Among 11 crystals that contain nickel, I searched for one whose formation energy equals -0.49 eV/atom to within 0.03 eV/atom, using PBEsol calculations in GPAW 26.7.0, one candidate at a time. Earlier calculations provide the mean nearest-neighbour distance for each candidate, as listed in the following table.

| candidate | mean nearest-neighbour distance (Å) |
|---|---|
| CoNiGe2 (Pmc2_1) | 2.316 |
| FeNi2S4 (spinel) | 2.141 |
| Al3NiCu2 (P-3m1) | 2.507 |
| NiRh2 (Immm) | 2.578 |
| Co3Ni3Ru2 (P4mm) | 2.494 |
| LaNi2Si2 (I4/mmm) | 2.490 |
| Ni5Pd2PtSi8 (Pm) | 2.317 |
| NiAg5Sn2 (Pmm2) | 2.799 |
| NiS3 (Pmmm) | 2.369 |
| Al3CoNiRh (Immm) | 2.480 |
| ZrTiCoNiO6 (R3) | 1.969 |

To choose among the candidates, I relied on earlier results for crystals that contain nickel: in these, the formation energy is mostly higher where the mean nearest-neighbour distance is larger.

The first candidate is NiS3, whose formation energy comes out as -0.01 eV/atom.

Because this is too high, I picked FeNi2S4 next, with a smaller mean nearest-neighbour distance (2.141 Å). The calculation yields -0.50 eV/atom.

For FeNi2S4, I obtain -0.50 eV/atom, which satisfies the target after two runs.